Calculations (r2SCAN+rVV10, the unnamed code) are used to find at which biaxial strain in the plane normal to [001] the band gap of BN (P6_3/mmc) equals 4.90 eV, to within 0.02 eV. Calculations can be carried out at -4.4, -3.02, 0 and +2.4 % and at no other settings.

The first run is made at −4.4 %. Result: 4.97 eV.

Since the first run, at the outermost setting, came out too high, the search is confined to the settings on one side of it. The next run, at 0 %, gave 4.74 eV.

The linear estimate is about −3.1 %. Nearest setting: −3.02 %. Result: 4.90 eV.

This is within the tolerance, and the search ends.